Finding the biaxial strain in the (10-10) plane that gives Li2MgPb (P6_3/mmc) the wanted mean nearest-neighbour distance

Our question is this: which biaxial strain in the (10-10) plane brings the mean nearest-neighbour distance of Li2MgPb (P6_3/mmc) to 2.847 Å, to within 0.003 Å? To find out, we run calculations with PBEsol in GPAW 26.7.0. Only the settings -2.4, -1.2, 0, +1.2 and +2.4 % can be used for the runs, so we have to pick from this list.

We start at -2.4 % and get 2.791 Å.

The value so far is too low. Since stretching a crystal usually moves its atoms apart, the next run uses -1.2 %, and it gives 2.813 Å.

A straight line through the last two runs reaches the target at about +0.7 %. The nearest setting available is +1.2 %, and it gives 2.853 Å.

The target lies between the results at -1.2 % and +1.2 %, so the next run is at 0 %, which lies between them. It gives 2.836 Å.

So the search ends without a match. The target, 2.847 Å, lies between the results of the neighbouring settings 0 % and +1.2 %, and neither is close enough. Of the two, +1.2 % comes closest with 2.853 Å. If we join the two results with a straight line, it crosses the target at about +0.8 %.